Among 16 crystals that contain oxygen, a crystal with a minimum direct gap of 4.652 eV ± 0.100 eV is sought. Candidates are calculated one after another using GPAW at the HSE06@PBE level. All structures were relaxed beforehand with PBEsol, and these geometries were kept for the present calculations.

The table below lists the candidates together with their mean atomic mass, which is available beforehand.

```
candidate          structure  mean atomic mass (u)
ZrO2                    Pbca                    41
PbS2O5                P2_1/c                    44
ZnGeSn2O6                 R3                    47
La2O3                  P-3m1                    65
NbInPb2O6               Amm2                    72
SrAs2O6                P-31m                    37
HfHgCO                  P3m1                   102
Sr2TaAlO6               I4/m                    48
CsBe2BO3F2               R32                    28
CdPbO2                P2_1/m                    88
Sr3ZrSn2O9              Pmm2                    49
Mg4SiSnO8               P3m1                    27
Sr2BiSbO6               C2/m                    60
ZnSO4                   Pnma                    27
Mg5ZnO6                   Cm                    24
HfPbO3      cubic perovskite                    87
```

In earlier results for crystals that contain oxygen, the mean atomic mass and the minimum direct gap mostly move in opposite directions: a higher mean atomic mass goes with a smaller minimum direct gap. This trend is used in selecting the next candidate.

NbInPb2O6 was calculated first and yielded 4.021 eV. To bring the value up, the next pick had a lower mean atomic mass. It was Sr2BiSbO6, whose mean atomic mass was 60 u, and the result was 3.825 eV. The value obtained for Sr2BiSbO6 runs counter to the rule of thumb, indicating that the mean atomic mass is not all that matters. The search is therefore continued. As the last result is too low, ZnGeSn2O6, with a lower mean atomic mass (47 u), was calculated next and gave 3.216 eV. The result for ZnGeSn2O6 moved away from the target, contrary to the rule of thumb, so the mean atomic mass is evidently not the only factor. The search continues. Being below the target, the result points to a lower mean atomic mass. For Mg5ZnO6 (mean atomic mass 24 u), the calculation gave 4.651 eV. This is within the tolerance of the target, so this crystal is the one sought, and the search was ended after four runs.